Question: which pressure gives LiNbO3 (R3c) a density of 6.0 g/cm³, to within 0.1 g/cm³? Runs with the unnamed plane-wave code at the PBEsol level settle it. We can run at 0, 30, 45 and 60 GPa and at no other setting.

The run at 0 GPa comes first and gives 4.7 g/cm³.

So far the result is too low, and pressure raises the density. The search therefore moves to 30 GPa, with 5.6 g/cm³.

A straight line through the last two runs reaches the target near 43 GPa. The nearest available setting, 45 GPa, gives 6.0 g/cm³.

The target, 6.0 g/cm³, is met within tolerance, and the search ends.